### Finding the biaxial strain in the (001) plane that gives GaAlP2 (Pmn2_1) a target mean nearest-neighbour distance

Here the goal is a mean nearest-neighbour distance of 2.4067 Å for GaAlP2 (Pmn2_1), to within 0.0030 Å, by adjusting the biaxial strain in the (001) plane. I did the calculations with PBE in CP2K. The only settings I can do runs at are -3, -1.5, 0, +1.5 and +3 %.

I started at 0 % and got 2.3803 Å. So far the value is too low. We know that stretching a crystal usually moves its atoms apart, so the next setting I tried was +3 %. It gave 2.4087 Å. Since this is within the tolerance, I ended the search here.